## Search among crystals that contain calcium for a target bulk modulus

This search looks among 10 crystals that contain calcium for a bulk modulus of 24.74 GPa, within 4.00 GPa, calculating one candidate at a time with PBEsol in VASP. Values of the volume per atom from earlier calculations are collected below for all candidates.

```
candidate         structure  volume per atom (Å³)
CaZn3O4               Pm-3m                 10.75
CsCaH3     cubic perovskite                 18.75
CaCd3O4               Pm-3m                 13.15
SrCaS2               P4/mmm                 24.68
Ca4S3O                Pm-3m                 20.57
CaPd2Si2             I4/mmm                 17.07
Ca3MgSe4              Pm-3m                 24.23
Ca3BPO3            P6_3/mmc                 16.14
CaAgP                 P-62m                 19.15
Ca3Al                 Fm-3m                 30.06
```

For crystals that contain calcium, earlier results indicate that the bulk modulus is mostly lower where the volume per atom is larger, which informs the choice of candidate. First, CaZn3O4 is calculated, giving 159.20 GPa. Too high. Next comes Ca3Al, whose volume per atom is larger at 30.06 Å³, and it gives 28.10 GPa. Here the result falls within the tolerance, identifying this crystal as the one looked for.